Which of 12 point defects in crystals that contain gallium has a defect formation energy of 2.875 eV, within 0.100 eV? I calculate the defect formation energy with MACE-MPA-0 in MACE 0.3.16, one candidate at a time. For each candidate, the maximum shift of a host atom is available from earlier calculations:

```
candidate,crystal structure,defect,max. shift of a host atom (Å)
ZnAl2Ga2Pt,R3m,"Ga vacancy (4-fold site), cell of 23 atoms",0.18
AlGa2InP4,Amm2,"P-on-In antisite, cell of 32 atoms",0.26
Al2GaN3,Cm,"Al-on-Ga antisite (site 1 of 2), cell of 36 atoms",0.06
GaAgO2,R-3m,"O vacancy, cell of 27 atoms",0.35
Ga2SbP,R3m,"Ga vacancy (next to 3 P and 1 Sb), cell of 31 atoms",2.20
Al3GaAs2N2,R3m,"Ga-on-As antisite (next to 4 Al), cell of 32 atoms",0.11
Ga6Te3SeS2,–,"Ga vacancy (next to 1 Ga and 3 Te), sheet, cell of 35 atoms",1.42
Al5Ga2,R-3m,"Ga vacancy, cell of 27 atoms",0.09
Ga2SeS,–,"Se-on-Ga antisite (next to 1 Ga, 1 S and 2 Se), sheet, cell of 36 atoms",0.51
Al2GaInO6,Cm,"O vacancy (next to 2 Al and 1 Ga), cell of 29 atoms",0.38
Ga3InSb4,P-4m2,"Sb-on-Ga antisite (site 1 of 2), cell of 32 atoms",0.22
AlGaIn2O6,P-6m2,"Cu interstitial, cell of 31 atoms",1.19
```

I chose candidates with this in mind: among point defects in crystals that contain gallium, earlier results show that the defect formation energy is mostly higher where the maximum shift of a host atom is larger.

1. Starting with the Cu interstitial in AlGaIn2O6, I obtain a defect formation energy of 3.278 eV.
2. Too high, so next comes the Se-on-Ga antisite in Ga2SeS with a smaller maximum shift of a host atom of 0.51 Å, giving 2.843 eV.

This crystal meets the target of 2.875 eV, which ends the search.